**Search over biaxial strain in the (001) plane for the target in-plane stress of MoGe2 (I4/mmm)**

At which biaxial strain in the (001) plane does the in-plane stress of MoGe2 (I4/mmm) reach −4.36 GPa, within 0.40 GPa? We answer this with PBEsol calculations in VASP. We can run calculations only at -1, -0.5, +0.5 and +1 %.

The first run, at +0.5 %, gives 1.99 GPa. The value so far is too high. Since more stretching needs more tensile stress, the search moves to −0.5 %, which gives −2.08 GPa. A linear estimate from the last two runs puts the target near −1.06 %. We run at −1 %, the closest available setting, and obtain −4.24 GPa. This lies within the tolerance of the target, so the search ends here.

The runs described above appear below in the order in which they were carried out.

| strain (%) | in-plane stress (GPa) |
|---|---|
| 0.5 | 1.99 |
| −0.5 | −2.08 |
| −1 | −4.24 |